# Finding the right pressure for the mean nearest-neighbour distance of Ga2Cu2Se3S (C2)

We looked for the pressure that brings the mean nearest-neighbour distance of Ga2Cu2Se3S (C2) to 2.297 Å, with a tolerance of 0.002 Å, using r2SCAN in the unnamed plane-wave code. Our choice was restricted to the settings we could actually run, which were 0, 1, 2, 3 and 4 GPa.

At 0 GPa, the result is 2.336 Å.

Since pressure usually brings the atoms closer together and our value was too high, it made sense to try 2 GPa next. That run gave 2.316 Å.

A straight line through the last two runs reaches the target at about 3.9 GPa. The nearest setting we can use is 4 GPa, and it gives 2.297 Å.

That does it. 4 GPa gives 2.297 Å, and we reached the target of 2.297 Å in three runs.